At which share of Ga replaced by B does the maximum zone-centre vibration frequency of GaP (wurtzite) reach 801.3 cm⁻¹, within 7.0 cm⁻¹? r2SCAN calculations in the unnamed code are used to find out. The accessible settings are limited to 0, 33.3, 50, 83.3 and 100 %.

A first calculation at 0 % returns 386.2 cm⁻¹. Since the first run, at the extreme setting, came out too low, the search can only move in one direction. 33.3 % comes next and gives 697.5 cm⁻¹. A linear estimate from the last two points gives about 44 %. The closest setting available, 50 %, gives 735.9 cm⁻¹. A straight line through the last two runs reaches the target at about 78 %. The nearest available setting is 83.3 %, which gives 799.3 cm⁻¹. The run at 83.3 % gives 799.3 cm⁻¹, which is close enough to 801.3 cm⁻¹. In total, four runs were needed.